At which pressure does the change in volume per atom of Si5SnC6 (C2) reach -2.3 %, within 0.3 %? We answer this with LDA calculations in VASP. The choice of setting is limited to 5, 10, 15 and 20 GPa.

First run: 20 GPa, giving -7.8 %.

The first run was at an end of the available range, and the result came out too low. This leaves settings on one side only. The next choice is 10 GPa, which gives -4.3 %.

From a straight line through the last two points, the target lies at about 4.3 GPa. The run at 5 GPa gives -2.2 %.

This lies within the tolerance. The search stops here, after three runs.